The goal is a maximum atomic spin moment of 1.5 μB, with a tolerance of 0.1 μB. We go through 10 crystals of two elements one at a time and calculate the maximum atomic spin moment with LDA in CP2K 2026.2. The crystal structures come from a prior relaxation with PBE. Earlier calculations give the density of states near the Fermi level of each candidate, as listed below.

```
candidate  structure  DOS within 0.2 eV of the Fermi level (states/eV per atom)
FeSb2           Pnnm                                                      0.898
MnB             Pnma                                                      0.390
Ni5Cu3        I4/mmm                                                      1.302
Fe5Ni2          C2/m                                                      0.925
CrSe        wurtzite                                                      0.723
ZrNi5          F-43m                                                      1.195
FeSi        P6_3/mmc                                                      1.000
FeCu4           R-3m                                                      1.045
FeGe          P6/mmm                                                      0.842
VO2           rutile                                                      0.538
```

Earlier results for crystals of two elements show that those with a higher density of states near the Fermi level mostly have a smaller maximum atomic spin moment. This guides the choice of the next candidate.

The search begins with CrSe. Its maximum atomic spin moment comes out at 4.1 μB. The result lies above the target. We move to a higher density of states near the Fermi level and take ZrNi5 (1.195 states/eV per atom), which yields 0.3 μB. A straight line through the last two results puts the target at a density of states near the Fermi level of about 1.046 states/eV per atom. Of the remaining candidates, FeCu4 comes nearest (1.045 states/eV per atom) and gives 0.0 μB. The result for FeCu4 moves away from the target, against the rule of thumb, so the density of states near the Fermi level does not decide the outcome alone. The search continues. To bring the result up toward the target, we choose a lower density of states near the Fermi level: FeGe with 0.842 states/eV per atom, giving 1.5 μB. With this result, the crystal matches the target, and the search finishes.